Finding the biaxial strain in the (0001) plane that gives Cu (hcp) a target density

Target: a density of 8.444 g/cm³ for Cu (hcp), within 0.030 g/cm³. I vary the biaxial strain in the (0001) plane and calculate with HSE06, using VASP 6.6.1. I can only run the calculation at 0, +1.5, +3 and +4.5 %.

First run, at +4.5 %: 8.273 g/cm³. So far the result is too low. I know that stretching a crystal usually lowers its density. That points to +1.5 %, and there I got 8.637 g/cm³. The last two points, joined by a straight line, put the target near +3.1 %. Closest available: +3 %. It gives 8.455 g/cm³. This result is within the tolerance, so no further runs are needed.